Among 12 crystals of space group P-4m2, a crystal is sought with an elastic constant C44 of 30.6 GPa, within a tolerance of 3.0 GPa. The elastic constant C44 of each candidate is calculated in turn with PET-MAD-S 1.6, using UPET 0.3.1. The mean nearest-neighbour distance of each candidate is known from earlier calculations and is listed below.

\begin{tabular}{lr}
\hline
candidate & mean nearest-neighbour distance (Å) \\
\hline
InBSb2 & 2.468 \\
MgCdSe2 & 2.595 \\
Al3BSb4 & 2.556 \\
GaAlN2 & 1.907 \\
NaHfCuN2 & 2.207 \\
GaCuSe2 & 2.410 \\
GeSn2C & 2.349 \\
InAlSb2 & 2.721 \\
MgCu2Se2 & 2.518 \\
GaBP2 & 2.109 \\
AlGa3Sb4 & 2.662 \\
AlInP2 & 2.426 \\
\hline
\end{tabular}

In earlier results for crystals of space group P-4m2, the mean nearest-neighbour distance and the elastic constant C44 mostly move in opposite directions, those with a larger mean nearest-neighbour distance having a lower elastic constant C44. This serves as a guide to the choice. The first candidate is GaAlN2, for which the elastic constant C44 comes out as 174.2 GPa. To lower the result, the search moves to a larger mean nearest-neighbour distance, selecting AlGa3Sb4 (2.662 Å). The value obtained is 36.0 GPa. On a linear estimate, the target should be met at a mean nearest-neighbour distance near 2.692 Å. InAlSb2, with a mean nearest-neighbour distance of 2.721 Å, is the nearest of the remaining crystals and gives 30.0 GPa. Accordingly, this is the crystal that was looked for, and no further candidates need be examined.